Finding the biaxial strain in the (001) plane that sets the volume per atom of Co2Ni3Si10 (I4/mmm)

Worked exercise: using PET-OMat-S in UPET 0.3.1, determine the biaxial strain in the (001) plane for which the volume per atom of Co2Ni3Si10 (I4/mmm) equals 12.789 Å³ to within 0.020 Å³. We are restricted to the settings -4.5, -3, -1.5 and 0 %, since runs are possible at these and at no others.

The first run, at -1.5 %, gives 12.902 Å³. As the current value is too high and stretching a crystal usually gives it more volume, the search moves to -4.5 %. This gives 12.654 Å³. From a linear estimate, about -2.9 % should hit the target. The closest available setting is -3 %, and its result is 12.777 Å³. This is within the tolerance, so the search stops here.